Search over biaxial strain in the (110) plane for TaC (rock salt): the Fermi velocity should come to 9.42 ×10⁵ m/s within 0.02 ×10⁵ m/s. Calculations: PBE, SIESTA. Geometry relaxation was done separately, with PBEsol. Only the settings 0, +0.75, +1.5 and +2.25 % are open for runs.

Starting at +1.5 %, the result is 9.53 ×10⁵ m/s. The value is above the target, and the direction is not yet known. Second run at 0 % gives 9.79 ×10⁵ m/s. Drawing a straight line through the last two results gives about +2.13 %. +2.25 % is the nearest setting and yields 9.41 ×10⁵ m/s. That lies close enough to the target of 9.42 ×10⁵ m/s, and the search stops here after three runs.